We want to find, among 12 crystals of two elements, one with a band gap of 0.69 eV (within 0.10 eV). Each candidate is calculated in turn using HSE06 in VASP 6.6.1. All structures used here come from an earlier relaxation with PBE. For each candidate, the known mean atomic mass is given in the following table.

| candidate | structure | mean atomic mass (u) |
|---|---|---|
| SiGe | Ama2 | 50.36 |
| TiGe | zinc blende | 60.25 |
| TaAs | NiAs type | 127.94 |
| CoSb3 | Im-3 | 106.05 |
| GaIr | CsCl type | 130.97 |
| V2O5 | C2/c | 25.98 |
| SiO2 | Cc | 20.03 |
| NbN | NiAs type | 53.46 |
| CaS | rock salt | 36.07 |
| NdO | P6_3/mmc | 80.12 |
| MoSi2 | P6_222 | 50.71 |
| Bi3Sb5 | Cm | 154.47 |

In crystals of two elements, the mean atomic mass and band gap have tended to move in opposite directions in earlier results: a higher mean atomic mass mostly means a smaller band gap. That guides the search.

First up is GaIr, and its band gap is 0.00 eV.

That is too low, so the next candidate should have a lower mean atomic mass: CoSb3, with 106.05 u. It gives 0.63 eV.

So this is the one, and the search ends after two runs.